This section finds the biaxial strain in the (0001) plane that gives Y2ScInN4 (R3m) a minimum direct gap of 1.29 eV. The tolerance is 0.02 eV. PBEsol calculations in VASP are used. Calculations can be done at -4.5, -3, -1.5 and 0 % only.

A first calculation at 0 % yields 1.42 eV. The first run was at an end of the available range, and the result came out too high. This leaves settings on one side only. The next choice is −3 %, which gives 1.14 eV.

A straight line through the last two runs reaches the target at about −1.4 %. The nearest available setting is −1.5 %. It gives 1.29 eV. This lies within the tolerance. The search stops here, after three runs.

The table below lists all runs in the order they were made.

| strain (%) | minimum direct gap (eV) |
|---|---|
| 0 | 1.42 |
| −3 | 1.14 |
| −1.5 | 1.29 |